# Which strain along [010] under uniaxial stress gives Nb4AsP3 (C2) the right volume per atom

So, for Nb4AsP3 (C2): which strain along [010] under uniaxial stress brings its volume per atom to 16.080 Å³, to within 0.010 Å³? We'll work it out with PBEsol, using VASP. Keep in mind that the choices are 0, +1, +2 and +3 %. We can't do a run at any other setting.

The first run, at +1 %, gives 16.008 Å³. The value so far is too low, and we know that stretching a crystal usually gives it more volume. That points us to +3 %, which gives 16.156 Å³. The linear estimate from the last two runs puts the target at about +2.0 %. At +2 %, the nearest option, we get 16.083 Å³. This result meets the target within the tolerance, and with three runs made, we're finished.